The question here is at which pressure the volume per atom of TlBi (CsCl type) reaches 29.08 Å³, within 0.05 Å³. We'll answer it with PET-OMAD-S calculations in UPET. We can only run it at 0, 0.5, 1 and 1.5 GPa, so those are the settings to pick from.

Starting at 0 GPa, we get 29.40 Å³.

The value so far is too high, and we know that pressure lowers the volume per atom. That points us to 1 GPa, which gives 28.75 Å³.

A linear estimate based on the last two runs says about 0.49 GPa. The nearest setting we have is 0.5 GPa, giving 29.07 Å³.

That lands inside the tolerance around the target of 29.08 Å³, so we stop.